**Control of the volume per atom of TiO2 (Pbcn) by biaxial strain in the (010) plane**

The aim was to find the biaxial strain in the (010) plane that brings the volume per atom of TiO2 (Pbcn) to 10.19 Å³, within 0.03 Å³. The calculations used Buckingham in LAMMPS 22 Jul 2025. The accessible settings are restricted to -3, -1.5, 0, +1.5 and +3 %.

The first run, at 0 %, gave 10.00 Å³.

So far the result is too low. It is known that stretching a crystal usually gives it more volume. The search therefore moves to +1.5 %. There the value is 10.18 Å³.

This lies within the tolerance of the target value. No further runs are needed.